# Searching crystals that contain oxygen for a target mean nearest-neighbour distance

Which of these 8 crystals that contain oxygen has a mean nearest-neighbour distance of 2.0960 Å, give or take 0.0200 Å? We go through them one by one, computing the mean nearest-neighbour distance with SevenNet-l3i5 in SevenNet 0.13.0. Each candidate's mean atomic mass is already available, as listed here:

```
candidate          mean atomic mass (u)
SrTaNO2 (P4mm)                    62.91
Li2HIO (Pnma)                     31.56
Sc2GaInO6 (P-3m1)                 37.04
Mg2SiO4 (P-3m1)                   20.10
YScSi2O7 (C2)                     27.46
AlGaO3 (R3c)                      28.94
Sr2ZrSnO6 (Amm2)                  48.12
Ca2TiSnO6 (Pmm2)                  34.27
```

For crystals that contain oxygen, earlier results show that the mean atomic mass and the mean nearest-neighbour distance mostly rise together, with a higher mean atomic mass going along with a larger mean nearest-neighbour distance, and that guides the search. First up is Li2HIO, which gives 1.7144 Å. Since that is too low, SrTaNO2, with a higher mean atomic mass of 62.91 u, is next. Result: 2.1192 Å. We're above the target, so we pick Sr2ZrSnO6, whose mean atomic mass of 48.12 u is lower. That gives 2.2228 Å. The result for Sr2ZrSnO6 moved away from the target, against the rule of thumb, so the mean atomic mass isn't the whole story. Still, the search goes on. We're above the target, so we pick Sc2GaInO6, whose mean atomic mass of 37.04 u is lower. That gives 2.0880 Å. This is the one we wanted, and the search ends after four runs.